This search examines 11 crystals that contain silicon for a shear modulus of 78.1 GPa, with a tolerance of 3.0 GPa. Each candidate is calculated individually with PBE+D3(BJ), using the unnamed code.

The table below lists the volume per atom of the candidates, taken from earlier calculations.

```
candidate     structure  volume per atom (Å³)
Mg2ZnSi3N6           Cm                10.660
TiSiS4            P-4m2                21.511
Mg2SiSnO6            R3                10.059
HfTaSi2O8          C2/m                12.420
SiPbS4            P-4m2                23.394
ZnSiN2              R3m                10.488
SiSeS              P3m1                19.302
SiPbO3             Cmcm                11.204
SiGeSe2S2        P2_1/m                20.181
SiSnS4            P-4m2                22.935
SiGe2SnSe4S4         Pm                21.317
```

Since earlier results for crystals that contain silicon show a lower shear modulus mostly where the volume per atom is larger, the candidates are chosen with this in view.

The first candidate is Mg2ZnSi3N6, with a calculated shear modulus of 87.1 GPa.

Since the result is too high, the search moves to a larger volume per atom. The candidate HfTaSi2O8, whose volume per atom is 12.420 Å³, gives 30.5 GPa.

A linear estimate from the two latest results gives a volume per atom of approximately 10.940 Å³. Of the candidates not yet calculated, SiPbO3 lies nearest at 11.204 Å³, and it yields 76.4 GPa.

The search among the crystals is therefore complete, with this crystal meeting the target of 78.1 GPa.